Among 14 crystals of space group P3m1, we are looking for one with an effective electron mass of 0.9 mₑ, within 0.1 mₑ. We compute the effective electron mass for one crystal after another, using r2SCAN in VASP. We took the structures as relaxed with PBEsol and did not relax them again. Each candidate's band gap is already known from earlier calculations, and the table collects them:

| candidate | band gap (eV) |
|---|---|
| Al6As5P | 1.738 |
| Mg2ZnCdS4 | 2.535 |
| LaScS3 | 2.156 |
| Zn3Cd3SeS5 | 1.774 |
| YScO3 | 4.175 |
| CdPbTeS | 0.906 |
| La3ScO6 | 3.831 |
| ScGa2InO6 | 2.594 |
| HfSiGe2O8 | 3.983 |
| Mg2SbCl | 1.365 |
| Cd2HgSeS2 | 0.433 |
| AgSbSO | 0.924 |
| In2TlP3 | 0.314 |
| Al3Sb2As | 0.834 |

Among crystals of space group P3m1, earlier results show that a larger band gap mostly comes with a larger effective electron mass. This guides which candidate we try next.

Our first choice is Mg2SbCl, and we get 0.3 mₑ. This is below the target. The next crystal is ScGa2InO6, whose band gap of 2.594 eV is larger. It gives 0.3 mₑ. As the result falls short of the target, YScO3, with a larger band gap of 4.175 eV, is calculated next and gives 1.0 mₑ. That matches the target of 0.9 mₑ, and we can stop after three runs.